We searched 8 crystals that contain gold for one with a Young's modulus of 83 GPa, to within 2 GPa. Candidates were calculated one after the other with PET-OMat-S in UPET.

For each candidate, the volume per atom is already known from earlier calculations, as listed below.

\begin{tabular}{lrr}
\hline
candidate & structure & volume per atom (Å³) \\
\hline
ZrInFeAu & P4mm & 18.65 \\
La2MgAu2Sn & P3m1 & 26.76 \\
Ce4Cu2AuPd & Pmmm & 21.42 \\
Li3AuCl4 & I4/mmm & 19.12 \\
Zn2CoAu & P4/mmm & 13.99 \\
Al3InCu2Au2Te8 & C2 & 30.22 \\
Ti3Au & Cu3Au type & 16.86 \\
CdAu & CsCl type & 19.50 \\
\hline
\end{tabular}

Among crystals that contain gold, a larger volume per atom mostly goes with a lower Young's modulus, according to earlier results. This guides which candidate to try next. The search begins with CdAu. Its Young's modulus is 32 GPa. This is below the target, so we turned to Zn2CoAu, whose volume per atom of 13.99 Å³ is smaller. Its result is 110 GPa. The linear estimate based on the last two results is a volume per atom of about 15.90 Å³. We therefore calculated Ti3Au, whose volume per atom of 16.86 Å³ is the closest among those left, and obtained 82 GPa. The search is complete: this is the crystal being looked for.